At which biaxial strain in the (001) plane does NbSiAs (P4/nmm) have a c-axis product of resistivity and mean free path of 84.09 ×10⁻¹⁶ Ω m², within 1.00 ×10⁻¹⁶ Ω m²? Calculations with r2SCAN in the unnamed plane-wave code provide the answer. It is worth keeping in mind that the runs are limited to a fixed set of settings, namely -2, -1, 0, +1 and +2 %.

The first run, at +1 %, gives 59.51 ×10⁻¹⁶ Ω m². The result is too low, but from one point we cannot yet see the direction. A second run at -1 % gives 81.68 ×10⁻¹⁶ Ω m². That step was not large enough, although the direction was correct. At -2 %, further along, the result is 84.73 ×10⁻¹⁶ Ω m². With this value inside the tolerance, the search is complete after three runs. By interpolation between the runs, exactly 84.09 ×10⁻¹⁶ Ω m² corresponds to about -1.79 %.